Selecting from films with (11-20) faces that contain tellurium by target ionisation energy

This brief searches 12 films with (11-20) faces that contain tellurium for an ionisation energy of 4.7 eV within 0.1 eV. Candidates are calculated one by one with r2SCAN+rVV10 in the unnamed code.

For each candidate, the mean nearest-neighbour distance from earlier calculations is as follows.

| candidate | crystal structure | film | mean nearest-neighbour distance (Å) |
|---|---|---|---|
| HgZnTe2(11-20) | R3m | 6.8 Å | 2.65 |
| ZnTe(11-20) | P6_422 | 11.4 Å | 2.61 |
| ZnInAsTe(11-20) | R3m | 8.6 Å | 2.52 |
| Zn4TeSe2S(11-20) | P3m1 | 10.0 Å | 2.38 |
| BeCdTeSe(11-20) | P3m1 | 12.5 Å | 2.36 |
| CdPbTe2(11-20) | R-3m | 9.0 Å | 2.87 |
| Tl5Bi3Sb2Te10(11-20) | – | 11 Å, Sb at the surface | 3.08 |
| TlBiTe2(11-20) | – | 11 Å, Bi at the surface | 3.11 |
| Sc2Tl5Bi3Te10(11-20) | – | 11 Å, Sc at the surface | 3.02 |
| MgZn2Te3(11-20) | P3m1 | 8.9 Å | 2.62 |
| Lu2Tl5Bi3Te10(11-20) | – | 11 Å, Lu at the surface | 3.06 |
| Pb5Te3Se2(11-20) | R-3m | 8.9 Å | 2.96 |

For films with (11-20) faces that contain tellurium, earlier data link a larger mean nearest-neighbour distance to a lower ionisation energy in most cases, and this steers the selection.

The first candidate is ZnInAsTe(11-20), with an ionisation energy of 5.3 eV.

That is too high. The next candidate has a larger mean nearest-neighbour distance: CdPbTe2(11-20) (2.87 Å), which gives 5.0 eV.

Too high, so the search moves to a larger mean nearest-neighbour distance and takes Lu2Tl5Bi3Te10(11-20), with 3.06 Å. The result is 4.6 eV.

The search ends with this crystal, which meets the target after three runs.